The bulk modulus of crystals that contain palladium and the search for a target value

The task here is to find, among 11 crystals that contain palladium, a crystal whose bulk modulus is 113 GPa within 5 GPa. Each candidate is calculated in turn with PBE in GPAW. The table below lists the formation energy of each candidate, as known from earlier calculations.

```
candidate      structure  formation energy (eV/atom)
Pd2Si       antifluorite                       -0.60
Pd3Pt         Cu3Au type                       -0.02
YPdBi       half-Heusler                       -0.96
Pd3Ir         Cu3Au type                        0.15
MnPd3         Cu3Au type                       -0.21
ScTaPd2Sn2           R3m                       -0.56
Cd3Pd         Cu3Au type                       -0.21
Pd3Ge         Cu3Au type                       -0.37
PdPtS2              P2/m                       -0.40
Mg3Pd         Cu3Au type                       -0.36
Co3Pd         Cu3Au type                        0.06
```

Among crystals that contain palladium, a higher formation energy mostly goes with a higher bulk modulus, as earlier results show. This tells us which candidates to try first.

Starting with Co3Pd, we obtain a bulk modulus of 198 GPa. Since the value is too high, we choose PdPtS2, which has a lower formation energy of -0.40 eV/atom. The calculation yields 113 GPa. This crystal therefore meets the target of 113 GPa within the tolerance, and the search ends after two runs.